## Shear modulus as the selection criterion among crystals of space group P4_2/mnm that contain oxygen

The aim was to find which of 8 crystals of space group P4_2/mnm that contain oxygen had a shear modulus of 81.24 GPa, within 4.00 GPa. The shear modulus was calculated for one candidate at a time with MACE-MPA-0 in MACE.

Earlier calculations had already given the mean nearest-neighbour distance for every candidate. These values are shown in the table.

```json
[
  {"candidate": "GeO2", "mean nearest-neighbour distance (Å)": 1.90},
  {"candidate": "ZnO", "mean nearest-neighbour distance (Å)": 1.97},
  {"candidate": "CaTa2O6", "mean nearest-neighbour distance (Å)": 2.04},
  {"candidate": "K3PtO2", "mean nearest-neighbour distance (Å)": 2.33},
  {"candidate": "ZrO2", "mean nearest-neighbour distance (Å)": 2.13},
  {"candidate": "MgAs2O6", "mean nearest-neighbour distance (Å)": 1.88},
  {"candidate": "Ti2Sn3O10", "mean nearest-neighbour distance (Å)": 2.00},
  {"candidate": "Cs3PtO2", "mean nearest-neighbour distance (Å)": 2.47}
]
```

Among crystals of space group P4_2/mnm that contain oxygen, a larger mean nearest-neighbour distance had mostly gone with a lower shear modulus in earlier results. The search used this as a guide, within crystals of space group P4_2/mnm that contain oxygen only. The search began with Ti2Sn3O10, which gave 89.00 GPa. Above target, so the search moved to a larger mean nearest-neighbour distance: CaTa2O6 (2.04 Å) gave 80.58 GPa. The match was found here, after two runs.